## A search of tungsten-doped crystals that contain boron for a chosen change in volume per atom

Which of 10 tungsten-doped crystals that contain boron comes to a change in volume per atom of 0.50 %, give or take 0.10 %? To find out, r2SCAN calculations in VASP 6.6.1 are run for one candidate at a time.

The table below lists the distance to the site's neighbours for each candidate, taken from earlier calculations.

```
candidate  crystal structure                     defect  mean distance to neighbours (Å)
ScB2                  P6/mmm  W-doped, cell of 24 atoms                             2.47
ReB2                P6_3/mmc  W-doped, cell of 24 atoms                             2.27
ZrB2                  P6/mmm  W-doped, cell of 24 atoms                             2.50
ThReB4                  Cmmm  W-doped, cell of 24 atoms                             2.44
TiB2                  P6/mmm  W-doped, cell of 24 atoms                             2.39
CrB                     Cmcm  W-doped, cell of 24 atoms                             2.25
TiB                     Pnma  W-doped, cell of 32 atoms                             2.37
TaB2                  P6/mmm  W-doped, cell of 24 atoms                             2.43
MoB                     Cmcm  W-doped, cell of 28 atoms                             2.35
NbB2                  P6/mmm  W-doped, cell of 54 atoms                             2.43
```

Within tungsten-doped crystals that contain boron, previous results suggest that a larger distance to the site's neighbours usually comes with a smaller change in volume per atom, so the distance to the site's neighbours serves as a guide. First to be calculated is W-doped CrB, which comes out at 2.54 %. That is too high, so a crystal with a larger distance to the site's neighbours is chosen next: W-doped MoB, whose distance to the site's neighbours is 2.35 Å. It gives 0.03 %. As the result is too low, the search moves to a smaller distance to the site's neighbours and takes W-doped ReB2 (2.27 Å), which comes out at 0.52 %. This meets the target of 0.50 % within the tolerance, so this crystal is the match, after three runs.